# Finding a desired Debye temperature among crystals that contain oxygen

We search 16 crystals that contain oxygen for a Debye temperature of 225.10 K. The tolerance is 20.00 K. Candidates are calculated one after the other with AM05 in SIESTA 5.4.2.

The known mean atomic masses of the candidates are as follows.

| candidate | mean atomic mass (u) |
|---|---|
| SrCaO2 (R-3m) | 39.9 |
| MgZnIn4O8 (F-43m) | 48.4 |
| BaSnO3 (cubic perovskite) | 60.8 |
| AlInO3 (R3m) | 38.0 |
| Ba6GeSnO2 (Fm-3m) | 104.7 |
| SnSiO4 (F-43m) | 35.1 |
| LiNbO3 (R3c) | 29.6 |
| Cu3AgO2 (R-3m) | 55.1 |
| NiO (R-3m) | 37.3 |
| SiGeO4 (F-43m) | 27.5 |
| Nb2O5 (C2/m) | 38.0 |
| AgAu3O2 (R-3m) | 121.8 |
| TaAg2SbO6 (R-3) | 61.4 |
| SrO (rock salt) | 51.8 |
| ZnCdSn2O6 (R3) | 51.1 |
| ZrO2 (P4_2/nmc) | 41.1 |

For crystals that contain oxygen, mean atomic mass and Debye temperature mostly move in opposite directions in earlier results. A higher mean atomic mass therefore suggests a lower Debye temperature.

1. We start with NiO. It gives 527.35 K.
2. Too high, so a crystal with a higher mean atomic mass is tried: Ba6GeSnO2, at 104.7 u, which gives 233.02 K.

This crystal matches the target of 225.10 K. No further candidates are needed.